## Searching among crystals of three elements for a particular mean nearest-neighbour distance

I had 12 crystals of three elements and wanted one with a mean nearest-neighbour distance of 2.8025 Å, give or take 0.0300 Å. Using PET-OMat-S in UPET 0.3.1, I calculated the mean nearest-neighbour distance for one candidate after another.

For every candidate, the mean atomic mass is already known:

\begin{tabular}{lrr}
\hline
candidate & structure & mean atomic mass (u) \\
\hline
Ga2FeF9 & P-3m1 & 30.5 \\
CrMoBi4 & P2 & 164.0 \\
Al2CoCu & R3m & 44.1 \\
ScZr2Al & Heusler & 63.6 \\
RbOs2O6 & Fd-3m & 62.4 \\
VCrN2 & Pmm2 & 32.7 \\
CaHfNi10 & P6/mmm & 67.1 \\
MnFe2Pt5 & I4/mmm & 142.8 \\
Tl2SiF6 & Fm-3m & 61.2 \\
In2TeN & R-3m & 92.8 \\
Zr3CN & R3c & 59.9 \\
CdCo2O3 & P3m1 & 46.4 \\
\hline
\end{tabular}

Earlier results offer a useful hint for crystals of three elements. Those with a higher mean atomic mass mostly also have a larger mean nearest-neighbour distance, so I chose with that in mind.

The first candidate is VCrN2, and its mean nearest-neighbour distance comes out as 2.0310 Å.

Falling short of the target, I turned to a crystal with a higher mean atomic mass, MnFe2Pt5 at 142.8 u. It gives 2.7370 Å.

By a straight line through the last two points, the target should lie at a mean atomic mass near 153.0 u. I chose CrMoBi4 (164.0 u) and got 2.8197 Å.

So this is the crystal the search was meant to find.